The share of La replaced by Y at which the band gap of LaAlO3 (cubic perovskite) reaches 3.23 eV, within 0.02 eV, is determined from calculations with PBE in CP2K 2026.2. The structures used here were obtained from a previous relaxation with PBEsol. The set of settings for which runs are possible is limited to 0, 25, 50, 75 and 100 %.

A first run at 0 % gives 3.34 eV. With the first run placed at the extreme setting and its value too high, all remaining candidates lay on one side. Of these, 25 % was calculated next and yielded 3.22 eV. The target value, 3.23 eV, is thus reached within the tolerance, and the search was stopped. An interpolation between the runs places the exact value of 3.23 eV at about 22.9 %.